We seek, among 10 elemental crystals, a crystal whose bulk modulus is 80 GPa to within 8 GPa. Each candidate is calculated in turn using SevenNet-0 in SevenNet. The mean nearest-neighbour distance of each candidate is known from earlier calculations and is listed below.

| candidate | structure | mean nearest-neighbour distance (Å) |
|---|---|---|
| Te | Pm-3m | 3.1990 |
| Ge | diamond | 2.4900 |
| Fe | hcp | 2.4112 |
| Au | fcc | 2.9495 |
| Mn | fcc | 2.4808 |
| Ta | bcc | 2.8755 |
| Na | bcc | 3.6415 |
| Ti | bcc | 2.8163 |
| C | diamond | 1.5464 |
| Ni | fcc | 2.4781 |

Among elemental crystals, a larger mean nearest-neighbour distance mostly goes with a lower bulk modulus, according to earlier results. The search uses this rule.

1. For Na, the first candidate, the calculation gives 7 GPa.
2. This is too low, so a crystal with a smaller mean nearest-neighbour distance is tried next: Te, whose mean nearest-neighbour distance is 3.1990 Å. It gives 49 GPa.
3. Linear estimate from the last two points: a mean nearest-neighbour distance of about 2.8724 Å. The closest remaining candidate is Ta, at 2.8755 Å, which gives 198 GPa.
4. A straight line through the last two results puts the target at a mean nearest-neighbour distance of about 3.1317 Å. Of the remaining candidates, Au comes nearest (2.9495 Å). It gives 135 GPa.

Result: no crystal found. The target was 80 GPa, and by the guiding rule the mean nearest-neighbour distance of a suitable crystal should lie between 2.9495 Å and 3.1990 Å. None of the candidates not yet tried has mean nearest-neighbour distance in this interval. The nearest value obtained was 49 GPa, for Te.